## Tuning the volume per atom of LaInCu2 (Heusler) through the strain along [111] under uniaxial stress

At which strain along [111] under uniaxial stress does the volume per atom of LaInCu2 (Heusler) come to 20.19 Å³, within 0.01 Å³? This is determined here by calculations with PET-OMat-S, carried out in UPET. Only the settings -4.5, -3, -1.5 and 0 % were available for the runs.

The first run, at 0 %, gives 20.26 Å³. At this point the result is too high. It is known that stretching a crystal usually gives it more volume. This points the search toward −3 %, where the value is 20.11 Å³. A linear estimate from the last two results places the target near −1.4 %, so the next run is at −1.5 %, the closest available setting. It yields 20.19 Å³. The result lies within the tolerance, and the search is complete after three runs.